Among 11 point defects in crystals that contain selenium, the aim is to find one with a change in volume per atom of 3.026 %, within 0.200 %, by calculating the change in volume per atom with optB88-vdW in SIESTA for one candidate after another.

Earlier calculations provide the distance to the site's neighbours for every candidate, as collected in the following table.

```
candidate    crystal structure                      defect  mean distance to neighbours (Å)
Ta2Mo2Se7S                P3m1                    14.3% As                             2.56
Sn4Se3S5                  P3m1                      25% Bi                             2.89
Bi5SbTe5Se4               P3m1                     8.33% I                             3.26
InAgSe2                  I-42d                    12.5% Zn                             2.55
NaLiCu2Se2                P4mm                      25% Br                             3.20
Cd6Se5S                   P3m1  As-doped, cell of 36 atoms                             2.60
CrMoSe2S2                 P3m1                     12.5% P                             2.43
TiSnSe4                   P3m1  Sb-doped, cell of 24 atoms                             2.89
Mo4Te2Se3S3               P3m1                    8.33% Sb                             2.72
HgSe                    P3_221   S-doped, cell of 24 atoms                             2.53
Sn2Se3S                 P2_1/m                    12.5% In                             2.77
```

Earlier results for point defects in crystals that contain selenium show that those with a larger distance to the site's neighbours mostly have a larger change in volume per atom, which guides the choice among these candidates.

For NaLiCu2Se2 with 25% Br, the first candidate, the result is 13.992 %. That is too high, so a crystal with a smaller distance to the site's neighbours comes next: S-doped HgSe, whose distance to the site's neighbours is 2.53 Å. It gives -0.973 %. By a linear estimate from the last two results, the target corresponds to a distance to the site's neighbours of about 2.71 Å. The closest remaining candidate, Mo4Te2Se3S3 with 8.33% Sb at 2.72 Å, gives 3.032 %. Since this is within the tolerance of the target value, this crystal is the one that was looked for, found after three runs.